Searching crystals that contain oxygen for a given effective electron mass

We are looking among 10 crystals that contain oxygen for one with an effective electron mass of 0.88 mₑ, give or take 0.03 mₑ. Each candidate is calculated separately with vdW-DF-cx in SIESTA.

The table shows the band gap of every candidate, taken from earlier calculations.

```
candidate	structure	band gap (eV)
TaPb2BiO6	Pmm2	1.252
BaTiO3	cubic perovskite	1.768
ZnGa4CdO8	F-43m	1.915
ZnO	P4_2/mnm	0.962
SrCaHf2O6	P4/mmm	3.650
Sc4ZnCdO8	F-43m	3.078
ZnGeO2	Cmc2_1	1.195
Mg3Zn2CdO6	Pm	1.284
ScBO3	R-3c	4.336
ZrHf3O8	I-42m	4.332
```

Earlier results for crystals that contain oxygen show that those with a larger band gap mostly have a larger effective electron mass. We use this to choose the next candidate.

1. The first candidate is ZnGa4CdO8, and its effective electron mass comes out as 0.21 mₑ.
2. Below the target, so a larger band gap is next: ZrHf3O8 with 4.332 eV. Result: 0.86 mₑ.

That matches the target 0.88 mₑ within the tolerance, so this is the crystal we wanted.